Search log for NbN (NiAs type): which strain along [0001] under uniaxial stress gives a mean nearest-neighbour distance of 2.2204 Å, with a tolerance of 0.0009 Å? Each point is a PBE calculation in Quantum ESPRESSO 7.5. Available settings for the runs: -1, 0, +1 and +2 %, and no others.

Starting point 0 % yields 2.2137 Å.

Because stretching a crystal usually moves its atoms apart, a value that is too low means stepping toward +1 %. Result: 2.2198 Å.

Close enough to 2.2204 Å. Done after two runs.